I looked for the pressure at which GaIn2Te2Se (Immm) has a lattice parameter c of 12.641 Å, allowing 0.010 Å either way, using PET-OMat-S in UPET 0.3.1. As it stands, we can compute results at 0, 1, 2 and 3 GPa and at no other settings.

A first run at 0 GPa gave a value of 12.730 Å. With the result too high, I relied on the fact that pressure usually shortens the lattice parameters. That points towards 2 GPa, which gave 12.560 Å. On a straight line through the two latest runs, the target falls at about 1.0 GPa. The run at 1 GPa, the closest available, gave 12.642 Å. As this is within the tolerance, no further runs were needed. The search took three runs in total.